### Matching a wanted minimum direct gap within a set of crystals of three elements

We search 12 crystals of three elements for a minimum direct gap of 4.78 eV, within 0.20 eV, running mBJ in VASP for one candidate at a time. Before these calculations, the structures were relaxed with PBE. Here are the candidates with their known mean atomic masses:

```json
[
  {"candidate": "AlIn3Sb4", "structure": "Amm2", "mean atomic mass (u)": 107},
  {"candidate": "MgGeO3", "structure": "Cm", "mean atomic mass (u)": 29},
  {"candidate": "CsAlH4", "structure": "Pnma", "mean atomic mass (u)": 27},
  {"candidate": "Pb2TeS", "structure": "P4/mmm", "mean atomic mass (u)": 144},
  {"candidate": "YAlO3", "structure": "Pnma", "mean atomic mass (u)": 33},
  {"candidate": "Zr3Si3N8", "structure": "R-3m", "mean atomic mass (u)": 34},
  {"candidate": "ZnSiO3", "structure": "Ibam", "mean atomic mass (u)": 28},
  {"candidate": "ScAgF4", "structure": "R-3m", "mean atomic mass (u)": 38},
  {"candidate": "SiSnSe4", "structure": "Fmm2", "mean atomic mass (u)": 77},
  {"candidate": "MgZnTe2", "structure": "Cmmm", "mean atomic mass (u)": 86},
  {"candidate": "LiAgF2", "structure": "P3m1", "mean atomic mass (u)": 38},
  {"candidate": "LiAgCl2", "structure": "P4/mmm", "mean atomic mass (u)": 46}
]
```

For crystals of three elements, earlier results show that the minimum direct gap is mostly smaller where the mean atomic mass is higher. We let this guide the search.

We start with Pb2TeS. Its minimum direct gap comes out as 0.68 eV.

Because the result is too low, SiSnSe4 is calculated next. Its mean atomic mass of 77 u is lower, and it yields 1.71 eV.

That's too low, so next is a crystal with a lower mean atomic mass: CsAlH4, at 27 u. It gives 7.08 eV.

The linear estimate from the last two results points to a mean atomic mass near 48 u. The nearest remaining crystal is LiAgCl2 (46 u), which gives 4.89 eV.

The result is close enough to 4.78 eV, so we have found the crystal we were after.